Target: a maximum atomic spin moment of 1.9 μB, within 0.1 μB, among 15 crystals that contain germanium. Calculations run one candidate at a time, with PBE in VASP. These calculations use structures previously relaxed with PBEsol.

Earlier calculations give the density of states near the Fermi level of every candidate:

| candidate | DOS within 0.2 eV of the Fermi level (states/eV per atom) |
|---|---|
| V2Mn2SiGe (P4mm) | 0.7 |
| Fe2Co4GePb (P4/mmm) | 0.7 |
| V6AlGe (Pm-3) | 1.6 |
| Co5PdSiGe2 (Amm2) | 0.8 |
| Mn2GaCo4Ge (R-3m) | 0.4 |
| Pd3Ru3Si2Ge (P-6) | 0.9 |
| TaFeGe2O6 (P4/mmm) | 0.4 |
| Ru4GeSn (P-6m2) | 1.4 |
| CoPd2RuGe2 (P-6m2) | 0.8 |
| TiTa2VGe4 (P2/m) | 0.7 |
| TaMnGe4 (C2/m) | 0.4 |
| LaCrGe2 (Cmcm) | 0.6 |
| YCrGe2 (Cmcm) | 0.6 |
| BeCoNiGe (F-43m) | 0.6 |
| LuCrGe2 (Cmcm) | 0.7 |

Earlier results for crystals that contain germanium show that those with a higher density of states near the Fermi level mostly have a smaller maximum atomic spin moment. This guides the choice.

A first calculation for YCrGe2 gives 2.6 μB.

The value lies above the target. A higher density of states near the Fermi level is called for, and Co5PdSiGe2, at 0.8 states/eV per atom, gives 1.0 μB.

That is below the target, so the next candidate should have a lower density of states near the Fermi level: V2Mn2SiGe, whose density of states near the Fermi level is 0.7 states/eV per atom. It gives 1.8 μB.

Found after three runs: this crystal is within the tolerance of the target value.